Calculations with PBE in VASP are used to find a pressure for MgIrAs2 (R3m). At that setting, the volume per atom should equal 23.0 Å³ within 0.1 Å³. Runs are possible at 0, 1.5, 3, 4.5 and 6 GPa, and at no other setting.

We begin at 0 GPa. The result is 24.0 Å³.
So far the result is too high. It is known that pressure lowers the volume per atom. The search therefore moves to 1.5 GPa. The value there is 23.5 Å³.
A straight line through the two latest results suggests about 3.0 GPa. Since 3 GPa is the nearest setting, we run there. It gives 23.0 Å³.
This is within the tolerance. No further run is needed.

For reference, the runs are listed below in the order in which they were made.

| pressure (GPa) | volume per atom (Å³) |
|---|---|
| 0 | 24.0 |
| 1.5 | 23.5 |
| 3 | 23.0 |